At which share of Si replaced by Ge does the formation energy of Si5C3 (P-43m) reach 0.129 eV/atom, within 0.020 eV/atom? I answer this question with calculations using SCAN in VASP 6.6.1. Calculations are available only at the following settings: 0, 40, 60, 80 and 100 %.

At 40 %, the starting point, the result is 0.358 eV/atom. That is too high, but from one point alone I cannot tell which direction lowers it. I therefore tried 80 % and obtained 0.587 eV/atom. The last step went the wrong way, so I turned to 0 %, on the other side. This gives 0.131 eV/atom. That is close enough to 0.129 eV/atom, and the search is complete.